There are 13 point defects in crystals that contain germanium to choose from. We want one whose maximum gap near the Fermi level is 0.8 eV, to within 0.1 eV. The maximum gap near the Fermi level is calculated for each candidate in turn, with the unnamed plane-wave code at the r2SCAN level. We already have distances to the site's neighbours for all candidates from earlier calculations. They are listed below.

| candidate | crystal structure | defect | mean distance to neighbours (Å) |
|---|---|---|---|
| SiGe5N8 | Pm | Se-doped, cell of 28 atoms | 2.476 |
| MgGeO3 | R-3 | Cu-doped, cell of 40 atoms | 2.115 |
| GeN2 | Pa-3 | 3.12% F | 2.049 |
| GeS | – | 6.25% Sb, sheet | 2.765 |
| Ge | diamond | Mo-doped, cell of 54 atoms | 2.494 |
| CdGeP2 | I-42d | 6.25% Si | 2.490 |
| Si4Ge | R-3m | Sb-doped, cell of 40 atoms | 2.569 |
| CaTiGeO5 | C2/c | Ta-doped, cell of 32 atoms | 1.983 |
| MgGeP2 | I-42d | 10% Ag | 2.495 |
| ZnGeO3 | Pnma | Cd-doped, cell of 40 atoms | 2.203 |
| CdAg2GeTe2Se2 | C2 | Cu-doped, cell of 32 atoms | 2.506 |
| ZnAg2GeTe4 | I-4 | As-doped, cell of 32 atoms | 2.482 |
| Si7Ge3 | Cm | P-doped, cell of 30 atoms | 2.349 |

For point defects in crystals that contain germanium, earlier results link distance to the site's neighbours and maximum gap near the Fermi level. As the distance to the site's neighbours rises, the maximum gap near the Fermi level usually falls. The choice follows that link.

1. The first candidate is Ta-doped CaTiGeO5. Its maximum gap near the Fermi level comes out as 3.3 eV.
2. Since the value is too high, we look for a larger distance to the site's neighbours. Cu-doped CdAg2GeTe2Se2 has 2.506 Å. It gives 0.2 eV.
3. A straight line through the last two points hits the target near a distance to the site's neighbours of 2.405 Å. The best remaining match is P-doped Si7Ge3, at 2.349 Å. Its result is 0.8 eV.

This crystal meets the target of 0.8 eV within the tolerance. We stop here, after three runs.